We searched 10 crystals of four elements for a crystal whose effective electron mass equals 0.476 mₑ to within 0.010 mₑ, calculating one candidate at a time with SOGGA11 in VASP 6.6.1.

For each candidate, the band gap was already available from earlier calculations and is listed here.

```
candidate   structure  band gap (eV)
CaAlPO         P6_3mc            2.3
Ba2Al3GaO8         P3            4.7
CaAlAsO        P6_3mc            2.0
CaAlBiO        P6_3mc            1.0
Zn2GeSnAs4        I-4            0.3
Mg2GeSnP4         I-4            1.0
CaAlSbO        P6_3mc            1.3
BaAlGaO4         P6_3            4.5
Mg2AlAgS4        Aem2            1.8
Cd2SiSnP4         I-4            1.2
```

Earlier results for crystals of four elements had shown a tendency for those with a larger band gap to have a larger effective electron mass as well, and the search made use of this.

The initial candidate, Zn2GeSnAs4, gave an effective electron mass of 0.026 mₑ.

The result was too low, so a crystal with a larger band gap was chosen next: Ba2Al3GaO8, with a band gap of 4.7 eV. It gave 0.501 mₑ.

The straight line through the previous two results reached the target at a band gap of about 4.5 eV. Among those left, BaAlGaO4 was nearest, at 4.5 eV, and its result was 0.476 mₑ.

This value agreed with the target of 0.476 mₑ within the tolerance, and the crystal was taken as the one sought.